Which share of Ca replaced by Li gives Ca (fcc) a mean nearest-neighbour distance of 3.3442 Å within 0.0200 Å? Runs with PBEsol in Quantum ESPRESSO 7.5 answer this. Only the settings 0, 25, 50, 75 and 100 % are available for runs.

Starting at 100 %, the result is 3.0602 Å. With the value from the extreme setting too low, the search moves inward to 50 %, which gives 3.4112 Å.

The runs at 50 % and 100 % bracket the target. Next, 75 % between them, giving 3.3523 Å. The search is complete after three runs, as this result lies within tolerance. Interpolating between runs gives about 75.7 % for exactly 3.3442 Å.